Determination of the share of F replaced by Cl that yields a target density in RbF (rock salt)

At which share of F replaced by Cl does the density of RbF (rock salt) come to 2.98 g/cm³, within 0.04 g/cm³? This is determined from PBEsol calculations carried out in Quantum ESPRESSO. The available runs are restricted to 0, 25, 50, 75 and 100 %, and no intermediate settings can be computed.

At 25 %, the first calculation yields 3.42 g/cm³. The value exceeds the target. Since one run does not indicate the direction of change, a second calculation is made at 50 %. It gives 3.14 g/cm³. Linear estimation from the last two results places the target near 64 %. The closest setting available is 75 %, where the value is 2.98 g/cm³. Since this is within the tolerance, the search terminates here, having required three runs.